I looked for a crystal among 10 crystals of space group P-43m whose estimated Vickers hardness is 4.0 GPa to within 0.3 GPa, computing one at a time with WC in SIESTA.

Previous calculations provide the volume per atom for each candidate, listed below.

```
candidate  volume per atom (Å³)
SiC7                      6.951
Al3InP4                  21.896
Si5Sn3                   25.375
Ga3InSb4                 30.651
AlIn3P4                  24.452
Ga4As3P                  22.554
Si7Ge                    20.707
GaIn3Sb4                 33.652
Si7C                     17.407
Ga4Sb3P                  26.832
```

For crystals of space group P-43m, previous calculations show volume per atom and estimated Vickers hardness mostly moving in opposite directions: a larger volume per atom, a lower estimated Vickers hardness. The choice follows from that.

First candidate Al3InP4, result 6.2 GPa.

Since the value is too high, the next candidate is Ga4As3P, whose volume per atom is larger (22.554 Å³). Result: 6.6 GPa.

That went against the rule of thumb: Ga4As3P is further from the target, so more than the volume per atom matters. Since the value is too high, the next candidate is Si5Sn3, whose volume per atom is larger (25.375 Å³). Result: 6.2 GPa.

Too high. A larger volume per atom should help, so Ga4Sb3P (26.832 Å³) comes next and yields 5.0 GPa.

Too high. A larger volume per atom should help, so Ga3InSb4 (30.651 Å³) comes next and yields 3.9 GPa.

This crystal fits, so the search stops.